### Worked example: searching crystals that contain lutetium for a given elastic constant C11

Among 11 crystals that contain lutetium, we search for one with an elastic constant C11 of 152.82 GPa within 7.00 GPa, calculating each candidate separately with SevenNet-0+D3(BJ) in SevenNet.

Earlier calculations give the following values of volume per atom for the candidates.

| candidate | volume per atom (Å³) |
|---|---|
| LuScO3 (R-3c) | 13.076 |
| LaLuY2O6 (P3m1) | 13.919 |
| LaLuO3 (P3m1) | 14.409 |
| Lu4Ti3O12 (R-3) | 10.944 |
| LuIn3O6 (R3) | 13.174 |
| La2LuAlO6 (R-3) | 12.663 |
| Lu2AlGaO6 (R3) | 11.277 |
| LuTlAsCl (R3m) | 27.408 |
| Lu2AsPO8 (I-4m2) | 12.011 |
| Lu4P2O3 (P-6m2) | 16.754 |
| LuGa2InO6 (P-3m1) | 11.845 |

For crystals that contain lutetium, a larger volume per atom mostly goes with a lower elastic constant C11, as earlier results show. We use this to choose.

Starting with La2LuAlO6, the calculation gives an elastic constant C11 of 268.67 GPa. To bring the result down, the search picks a crystal with a larger volume per atom: Lu4P2O3 (16.754 Å³). It gives 156.69 GPa. Since this crystal meets the target, the search is complete after two runs.